Reaching a target density in CrAgSeS (R3m) by adjusting the pressure

The target is a density of 5.6 g/cm³ for CrAgSeS (R3m), with a tolerance of 0.1 g/cm³. Runs with PBE in VASP are made at different values of the pressure until it is met. The accessible settings are limited to 0, 1.5, 3 and 6 GPa.

At 3 GPa, the first calculation gives 5.9 g/cm³. Because pressure raises the density, the search can respond to a value that is too high in a definite way. It continues with 1.5 GPa. That run gives 5.8 g/cm³.

Fitting a straight line through the last two runs suggests about -1.5 GPa. At 0 GPa, the nearest available setting, the value is 5.6 g/cm³. With this value the target is reached within the tolerance. The search is complete.